To find which of 12 crystals that contain gallium comes within 20 cm⁻¹ of a maximum zone-centre phonon frequency without LO shift of 531 cm⁻¹, I ran PBEsol in VASP for one candidate at a time. Previous calculations provide the mean nearest-neighbour distance for all candidates, as follows:

```
candidate      structure  mean nearest-neighbour distance (Å)
GaInAsP            P-4m2                                2.468
GaInO3          P6_3/mmc                                1.992
Sc2GaInN4         I4/mmm                                2.185
Zn2GaAgSe4         I-42m                                2.447
CaGa6              Pm-3m                                2.593
AlGa2AsP2           P3m1                                2.373
Sc3GaH12            R-3m                                1.850
Lu2GaInO6          P-3m1                                2.139
Sc2GaInN4           C2/m                                2.195
GaIn2Bi2P          I-4m2                                2.669
TiGaAu2          Heusler                                2.764
AlGaCu      half-Heusler                                2.474
```

For crystals that contain gallium, earlier results show a lower maximum zone-centre phonon frequency without LO shift mostly in those with a larger mean nearest-neighbour distance. The search follows this. For Zn2GaAgSe4, the first candidate, the result is 247 cm⁻¹. Since the value is too low, the next choice is Sc2GaInN4 (I4/mmm), whose mean nearest-neighbour distance is smaller at 2.185 Å. The result is 521 cm⁻¹. So the answer is Sc2GaInN4 (I4/mmm): its value of 521 cm⁻¹ is close enough to 531 cm⁻¹.